**Searching among crystals that contain selenium for a crystal with a chosen minimum direct gap**

Calculations at the revPBE+D3(BJ) level in VASP are used here to find, one by one, which of 9 crystals that contain selenium has a minimum direct gap of 0.50 eV, within 0.05 eV. All structures come from an earlier relaxation with PBE.

Below, each candidate is listed with its known mean atomic mass.

```
candidate  structure  mean atomic mass (u)
Zn2SeS           R3m                    60
Rb5CuSe3       P-62m                    81
Cd2SeS          C2/m                    84
Cd2SeS          P3m1                    84
Rb5AuSe3       P-62m                    96
MgZnSeS         P3m1                    50
Rb5AgSe3       P-62m                    86
MgCdSeS          R3m                    62
Rb5NaSe3       P-62m                    76
```

For crystals that contain selenium, earlier results indicate that minimum direct gap mostly falls where mean atomic mass is higher. The search uses this to pick candidates. Starting with Rb5CuSe3, the calculation gives 0.59 eV. Since the result is too high, Cd2SeS (C2/m) is chosen next for its higher mean atomic mass of 84 u, and it gives 0.51 eV. Being within the tolerance, this crystal concludes the search.